## Searching copper-doped crystals that contain antimony for a crystal of given change in volume per atom

Which of 11 copper-doped crystals that contain antimony has a change in volume per atom of 0.47 %, within 0.08 %? The change in volume per atom is computed one candidate at a time with PET-OMat-S in UPET. Earlier calculations give the distance to the site's neighbours of each candidate:

| candidate | crystal structure | defect | mean distance to neighbours (Å) |
|---|---|---|---|
| Mg3Sb2 | P-3m1 | Cu-doped, −1.5% biaxial strain in the (0001) plane, cell of 45 atoms | 2.7097 |
| CaZn2Sb2 | P-3m1 | Cu-doped, cell of 30 atoms | 2.7065 |
| NiSbS | P2_13 | Cu-doped, cell of 24 atoms | 2.5496 |
| NaFe4Sb12 | Im-3 | Cu-doped, cell of 34 atoms | 2.6744 |
| Zr2InPd2Sb | I-42d | Cu-doped, cell of 24 atoms | 2.7359 |
| MgTiNi2Sb2 | I-42d | Cu-doped, cell of 24 atoms | 2.6431 |
| LuNiSb | half-Heusler | Cu-doped, cell of 24 atoms | 2.7525 |
| PtSb2 | Pa-3 | Cu-doped, cell of 24 atoms | 2.7021 |
| MnCoSb4 | P2/m | Cu-doped, cell of 24 atoms | 2.6643 |
| RuSb2 | Pnnm | Cu-doped, cell of 24 atoms | 2.6910 |
| MnNiSb | half-Heusler | Cu-doped, cell of 24 atoms | 2.6167 |

Earlier results for copper-doped crystals that contain antimony show that a larger distance to the site's neighbours mostly goes with a smaller change in volume per atom, which guides the choice here.

The first candidate is Cu-doped NiSbS, with a change in volume per atom of 1.24 %. Too high. A larger distance to the site's neighbours should help, so Cu-doped MnNiSb (2.6167 Å) comes next and yields 1.34 %. The result of Cu-doped MnNiSb moved away from the target, so the distance to the site's neighbours is only part of the picture. Since the value is too high, the next candidate is Cu-doped NaFe4Sb12, whose distance to the site's neighbours is larger (2.6744 Å). Result: 0.43 %. It matches 0.47 %, which ends the search after three runs.